## Pressure required for a chosen lattice parameter a in SiC (P6_3mc)

The aim is to find the pressure at which SiC (P6_3mc) has a lattice parameter a of 3.065 Å to within 0.002 Å, using PBEsol in ABINIT. The settings open to us are limited to 0, 2.5, 5, 7.5 and 10 GPa.

The first run, at 0 GPa, gives 3.076 Å. Because pressure usually shortens the lattice parameters, a result that is too high calls for a move towards 2.5 GPa. That run gives 3.065 Å. That falls within the tolerance, which ends the search after two runs.